Among 12 crystals of space group P1 that contain oxygen, one is sought whose formation energy lies within 0.0500 eV/atom of −1.9814 eV/atom. Candidates are calculated one after the other, using SevenNet-0 in SevenNet 0.13.0.

For each candidate, the volume per atom is known from earlier calculations. The values follow.

| candidate | volume per atom (Å³) |
|---|---|
| SiGe2SnO8 | 17.95 |
| Sc2GaInO6 | 12.41 |
| ScGa2InO6 | 12.48 |
| Na8TiSiO8 | 13.89 |
| SiGeSnO6 | 15.27 |
| Li2Al2Si3GeO12 | 10.29 |
| Sc2AlGa4InO12 | 11.84 |
| Li3AlGa2SO5 | 10.15 |
| MgZn2CdO4 | 14.06 |
| ZrHf2TiO8 | 11.58 |
| ScAlGa2O6 | 11.16 |
| Y2TaNbO8 | 12.37 |

Earlier results for crystals of space group P1 that contain oxygen show that a larger volume per atom mostly goes with a higher formation energy. This guides the choice of candidates.

The search starts with Sc2AlGa4InO12. The result is −2.3686 eV/atom.

This is too low. A crystal with a larger volume per atom is next: Na8TiSiO8, with 13.89 Å³. It gives −2.1319 eV/atom.

The last two points, joined by a straight line, reach the target near a volume per atom of 15.19 Å³. SiGeSnO6 is the nearest candidate left (15.27 Å³). It gives −1.9531 eV/atom.

This crystal is the one sought. The search ends.